We looked for the biaxial strain in the (0001) plane at which the density of PtRh (R-3m) comes to 16.70 g/cm³, allowing a tolerance of 0.03 g/cm³. Each run used r2SCAN in the unnamed plane-wave code. Bear in mind that we can only look at -1.6, -0.8, 0, +0.8 and +1.6 %, since those are the settings for which runs can be done here.

The first run, at 0 %, gives 17.02 g/cm³. The value so far is too high. Since stretching a crystal usually lowers its density, the next setting to try is +0.8 %, which gives 16.87 g/cm³.

From the last two runs, a linear estimate places the target at about +1.71 %. At +1.6 %, the closest available setting, the result is 16.71 g/cm³. The run at +1.6 % gives 16.71 g/cm³, which lies within tolerance of the target, so the search stops after three runs.